To find which of 14 crystals of space group P3m1 has a maximum zone-centre phonon frequency without LO shift of 702.15 cm⁻¹ within 20.00 cm⁻¹, I calculated the candidates one by one with PBEsol in the unnamed plane-wave code.

Earlier calculations provide the mean nearest-neighbour distance for each candidate, as listed in the following table.

| candidate | mean nearest-neighbour distance (Å) |
|---|---|
| Al6AsP5 | 2.37 |
| AlGaInAs3 | 2.48 |
| Si5GeC4 | 1.93 |
| Zn5HgTe5Se | 2.60 |
| TiNbSi | 2.53 |
| In2TlP3 | 2.55 |
| AlGa3In2P6 | 2.38 |
| In6AsP5 | 2.55 |
| VMo2SiC4 | 1.95 |
| Ga6AsP5 | 2.36 |
| V3Ga2WC2 | 2.18 |
| Al3GaIn2N6 | 1.94 |
| TiTaSi2C4 | 1.94 |
| TaVCN | 2.13 |

In earlier results for crystals of space group P3m1, the ones whose mean nearest-neighbour distance is larger mostly have a maximum zone-centre phonon frequency without LO shift that is lower. This trend, which I apply only within crystals of space group P3m1, guided the choice. The first candidate is Ga6AsP5, whose maximum zone-centre phonon frequency without LO shift comes out as 381.54 cm⁻¹. Since the result falls short of the target, the next candidate has a smaller mean nearest-neighbour distance. I took VMo2SiC4 (1.95 Å) and obtained 816.95 cm⁻¹. Drawing a straight line through the two most recent results gives a mean nearest-neighbour distance of roughly 2.06 Å. I therefore calculated TaVCN (2.13 Å), the nearest candidate left, and obtained 712.76 cm⁻¹. The search therefore ends here, with this crystal as the one sought.